Finding the share of Te replaced by Se that sets the band gap of TeO3 (Pnma)

For TeO3 (Pnma), the share of Te replaced by Se is changed until the band gap is 0.68 eV, within 0.02 eV. All runs are done with PBE in Quantum ESPRESSO 7.5. Only the values 0, 25, 50, 75 and 100 % can be sampled in the calculations.

A first run at 50 % yields 0.81 eV. The value is too high. A second run, at 100 %, is needed to see which way to go. It gives 0.62 eV. A straight line through the last two runs reaches the target at about 84 %. The nearest available setting is 75 %, which gives 0.67 eV. This result lies close enough to the target of 0.68 eV. The search stops after three runs.

The following table gives all runs above, in the sequence in which they were made.

| share replaced (%) | band gap (eV) |
|---|---|
| 50 | 0.81 |
| 100 | 0.62 |
| 75 | 0.67 |